### The strain along [100] under uniaxial stress required for a chosen effective hole mass in W2TeS3 (Pmc2_1)

The problem is to find the strain along [100] under uniaxial stress at which the effective hole mass of W2TeS3 (Pmc2_1) reaches 0.811 mₑ, within 0.007 mₑ. Calculations with r2SCAN+rVV10 in VASP are used to answer it. Before these calculations, the structures were relaxed with a different method, PBE+D3(BJ). The search is restricted to the settings at which runs can be performed, namely -3.6, -2.4, -1.2 and 0 %.

At 0 %, the initial run gives 0.796 mₑ. The first run was placed at one end of the range of settings, and its result came out too low. Only settings on one side are left to try, so the search moves to -1.2 %, which gives 0.832 mₑ. We conclude that the target of 0.811 mₑ cannot be met with the available settings. It falls between the results for -1.2 % and 0 %, neighbours in the list, and both miss the tolerance. The closest result, 0.796 mₑ, belongs to 0 %. A linear fit between the two points reaches the target at about -0.5 %.